Among 12 crystals that contain cadmium, I looked for one with a band gap of 2.251 eV to within 0.090 eV. The calculations were done with PBE in Quantum ESPRESSO, one candidate at a time. Below, each candidate is listed with its mean atomic mass, which was known beforehand.

| candidate | mean atomic mass (u) |
|---|---|
| ZnBeCdTe3 (P3m1) | 94.9 |
| CdSn2Pb3Te6 (Amm2) | 144.8 |
| Cd3Te2S (Cm) | 104.1 |
| Be3CdO4 (Amm2) | 25.4 |
| Mg4CdSe4S (Imm2) | 55.8 |
| Cd3Pb (R-3m) | 136.1 |
| Mg2Zn2CdO5 (Cm) | 37.2 |
| CdHg4Te5 (I-4m2) | 155.3 |
| Ta2Cd2O7 (Fd-3m) | 63.5 |
| TiCd2 (P6_3/mmc) | 90.9 |
| Cd3Hg3Se2S4 (P3m1) | 102.1 |
| CaLa4CdSe8 (I-4) | 95.7 |

In earlier results for crystals that contain cadmium, the ones with a higher mean atomic mass were mostly the ones whose band gap was smaller, and that guided the order of the search. I started with ZnBeCdTe3, which gave 1.066 eV. The result lies below the target. The next candidate was Mg2Zn2CdO5, with a lower mean atomic mass of 37.2 u, and it gave 1.138 eV. Since the result is below the target, I moved to a lower mean atomic mass and took Be3CdO4 (25.4 u), which gave 2.286 eV. That matches the target of 2.251 eV within the tolerance, so this is the crystal I was looking for. It took three runs to find it.